Search among 9 crystals that contain phosphorus for one with a minimum direct gap of 1.126 eV, with a tolerance of 0.100 eV. The minimum direct gap of each candidate is calculated in turn, with SCAN in VASP. Relaxation of the structures was done separately, with LDA, ahead of these runs. Candidates and their known mean atomic mass:

```json
[
  {"candidate": "In3As2P", "structure": "C2", "mean atomic mass (u)": 88},
  {"candidate": "In5As4P", "structure": "I-4", "mean atomic mass (u)": 90},
  {"candidate": "ScGa2PO7", "structure": "Cm", "mean atomic mass (u)": 30},
  {"candidate": "Ga6As5P", "structure": "P3m1", "mean atomic mass (u)": 69},
  {"candidate": "In6As5P", "structure": "P3m1", "mean atomic mass (u)": 91},
  {"candidate": "Al6As5P", "structure": "P3m1", "mean atomic mass (u)": 47},
  {"candidate": "BP", "structure": "zinc blende", "mean atomic mass (u)": 21},
  {"candidate": "B2PN", "structure": "R3m", "mean atomic mass (u)": 17},
  {"candidate": "Al3BP4", "structure": "R3m", "mean atomic mass (u)": 27}
]
```

Within crystals that contain phosphorus, earlier results mostly pair a higher mean atomic mass with a smaller minimum direct gap. The selection follows this. The search starts with Al6As5P, whose minimum direct gap comes out at 2.552 eV. The result lies above the target, so the search moves to a higher mean atomic mass. In3As2P, at 88 u, gives 0.457 eV. The two most recent results, joined by a straight line, point to a mean atomic mass of roughly 75 u. Ga6As5P, with 69 u, is the nearest remaining candidate, and its calculation gave 1.091 eV. That matches the target within tolerance, and the search ends with this crystal.